## Search among arsenic-doped crystals by gap between filled and empty levels

Sought is the one among 9 arsenic-doped crystals whose gap between filled and empty levels equals 1.697 eV within 0.040 eV. Each candidate is calculated in turn with r2SCAN using the unnamed code.

Listed below is the distance to the site's neighbours for each candidate, as found in earlier calculations.

```
candidate	crystal structure	defect	mean distance to neighbours (Å)
Sc2O3	R-3c	As-doped, cell of 40 atoms	2.484
Pb2TeSe	P-1	As-doped, cell of 32 atoms	3.017
In5Sb2P3	Imm2	As-doped, cell of 30 atoms	2.654
Mg2InSbN4	Pmn2_1	As-doped, cell of 32 atoms	1.822
ZnHgS2	P3m1	As-doped, cell of 36 atoms	2.492
ZnAg2SiO4	Pc	As-doped, cell of 32 atoms	2.354
Ba3ZnN2O	P4/mmm	As-doped, cell of 28 atoms	2.180
Bi2SeO2	I4/mmm	As-doped, cell of 45 atoms	1.951
CaO	rock salt	As-doped, cell of 32 atoms	2.650
```

Guiding the choice is a trend seen in earlier results for arsenic-doped crystals: a larger distance to the site's neighbours mostly goes with a smaller gap between filled and empty levels.

The search begins with As-doped CaO, which gives 0.000 eV. The next candidate, As-doped Bi2SeO2, has a smaller distance to the site's neighbours (1.951 Å), as the last result was too low. It gives 1.065 eV. Since the result is too low, the next candidate has a smaller distance to the site's neighbours. As-doped Mg2InSbN4, with 1.822 Å, gives 1.694 eV. The target of 1.697 eV is met within the tolerance by this crystal, and no further candidates are needed.